To find the share of Al replaced by In for which the band gap of AlN (wurtzite) is 0.6 eV (within 0.2 eV), I ran a series of r2SCAN calculations in the unnamed code. Only 0, 25, 50 and 75 % can be used as settings.

I started at 50 %, which gives 1.6 eV. The first result exceeds the target. To find out which way to go, I made a second run at 0 % and obtained 4.9 eV. Drawing a straight line through the two most recent results puts the target at roughly 65 %. The nearest setting I can use is 75 %. It gives 0.7 eV. The value is within the tolerance, so the search was complete after three runs.